Pressure as a control on the lattice parameter c of AlGaIn2P4 (R3m)

Calculations with CHGNet 0.3.0 in the chgnet package are used to determine the pressure at which AlGaIn2P4 (R3m) has a lattice parameter c of 39.6526 Å, to within 0.0300 Å. No settings other than 0, 1, 2 and 3 GPa were considered in the runs.

Starting at 0 GPa, the result is 39.8512 Å. The current value is too high, and the physics offers a clear guide here: pressure usually shortens the lattice parameters. Following this, the search turns to 2 GPa, where the value is 39.3952 Å. Fitting a straight line to the last two results gives an estimate of about 0.9 GPa. The nearest available choice is 1 GPa, where the calculation returns 39.6717 Å. With the result now inside the tolerance, the search ends. It required three runs in all.